## Finding the biaxial strain in the (001) plane that gives Ba2ZrPbO6 (P4/mmm) a target volume per atom

The aim of this search is to find the biaxial strain in the (001) plane at which the volume per atom of Ba2ZrPbO6 (P4/mmm) reaches 16.10 Å³, within 0.07 Å³. The question is answered with PBE calculations in VASP. For this question, the available settings are -3, -1.5, 0, +1.5 and +3 %. Runs at any setting in between cannot be made.

At 0 %, the first run gives a value of 15.77 Å³. Stretching a crystal usually gives it more volume, as is known from physics. With the current value too low, this fixes the side on which the next setting lies, and +3 % was therefore run. Its result was 16.47 Å³. The last two runs define a straight line that crosses the target at about +1.4 %. Of the available settings, +1.5 % is closest, and it yields 16.11 Å³. With this result the target of 16.10 Å³ is met within the tolerance, and the search ends.